**Searching crystals that contain tellurium for a chosen effective hole mass**

This part looks for a crystal among 15 crystals that contain tellurium whose effective hole mass is 2.24 mₑ, with a tolerance of 0.05 mₑ. Candidates are calculated one after the other with r2SCAN, using GPAW 26.7.0. From previous calculations, the minimum direct gap is known for all of the candidates. These values are collected in the table.

```
candidate    structure  minimum direct gap (eV)
Zn2Cd4Te5Se       Pmm2                    1.136
Zn4HgTe5           I-4                    1.301
SrMgTe2         P4/mmm                    1.044
Ge7Te6Se            R3                    0.868
Zn5PbTe6          P3m1                    1.394
BaPdTe          I4_1md                    0.529
CsKMgTe2         P-4m2                    2.012
Zn2CdHgTe4          Cm                    0.854
Cd3TeSe2        Cmc2_1                    0.711
AlAuTe2          I-42d                    0.756
ZnTe              P3m1                    1.867
MgCdHgTe3         Imm2                    1.084
Cs2TeCl6         Fm-3m                    3.069
ZnCdHg2Te4        Pmm2                    0.439
PbTe         rock salt                    1.037
```

Earlier results for crystals that contain tellurium show that those with a larger minimum direct gap mostly also have a larger effective hole mass. This was used to guide the choice of candidates.

For the first candidate, MgCdHgTe3, the calculated effective hole mass is 0.24 mₑ. The result lies below the target, so Cs2TeCl6 is tried next, as its minimum direct gap is larger (3.069 eV). It gives 2.27 mₑ. This matches the target of 2.24 mₑ within the tolerance, so the search among the crystals ends here.